Goal: among 14 crystals that contain molybdenum, find one with a formation energy of -0.4433 eV/atom within 0.0300 eV/atom. Each candidate is calculated in turn with SevenNet-l3i5 using SevenNet 0.13.0. The mean nearest-neighbour distance of each candidate is known from earlier calculations, as listed below.

```
candidate,mean nearest-neighbour distance (Å)
NbMo (CsCl type),2.81
MoN (NiAs type),2.19
TaWMo2 (F-43m),2.78
HfMoC2 (R-3m),2.24
WMoN2 (Pmm2),2.19
TiTaMoSi6 (P2),2.54
TaNbMo2P4 (P3m1),2.49
MoAs (NiAs type),2.57
VMoN2 (P4/mmm),2.11
Ta2WMoP4 (P3m1),2.49
MoN (WC type),2.19
Ti2MoN3 (Immm),2.12
WMoC2 (Pmm2),2.20
ZrMoTe8 (P422),2.91
```

For crystals that contain molybdenum, a larger mean nearest-neighbour distance has mostly gone with a higher formation energy in earlier results. The choice is guided by that.

With VMoN2 as the starting point, the result is -0.5308 eV/atom.

Below target, so the search moves to a larger mean nearest-neighbour distance: MoN (NiAs type) at 2.19 Å gives -0.4253 eV/atom.

With a result matching -0.4433 eV/atom, this crystal is the one looked for. It took two runs.